The question addressed here is the biaxial strain in the (0001) plane needed for the band gap of PbBi4Te7 (P-3m1) to reach 0.27 eV within 0.01 eV. It is answered by PBE+D3(BJ) calculations run in VASP. Calculations are available only at -1.5, -0.75, 0, +0.75 and +1.5 %.

The initial run is made at 0 % and gives 0.33 eV.

This is too high, and a single run does not show which direction lowers it, so a second run is made at −0.75 %. It gives 0.37 eV.

Reversing the direction of the last step, the next run at +0.75 % gives 0.30 eV.

From a linear estimate through the last two points, the target lies at about +1.39 %. The next run therefore uses +1.5 % and gives 0.27 eV.

The result is close enough to 0.27 eV to lie within the tolerance, so the search stops here.